### Matching a set density within crystals of space group F-43m

Among 16 crystals of space group F-43m, a density of 15.38 g/cm³ (tolerance 0.30 g/cm³) is sought. Each candidate is calculated in turn with PBE using VASP 6.6.1.

For all candidates, the mean atomic mass is known beforehand:

```
candidate  mean atomic mass (u)
Mg5ZrN2                      30
TaH4                         37
HfTi4Si                      66
Mg6ZrN                       31
Y2C5                         34
WSiGe4                       84
NbSnSe4                      88
MgSe5                        70
MgZnO4                       26
TaPtSe4                     115
SiTe2                        94
Be2SeO4                      23
Pt2Ru                       164
SnC4                         33
Ti5C                         42
La2AgS4                      73
```

The choice follows a trend seen in earlier results for crystals of space group F-43m: where the mean atomic mass is higher, the density is mostly higher.

The search starts with TaPtSe4, which gives 9.87 g/cm³. This is too low, so the next candidate has a higher mean atomic mass: Pt2Ru, with 164 u. It gives 15.27 g/cm³. It matches the target of 15.38 g/cm³. Search complete after two runs.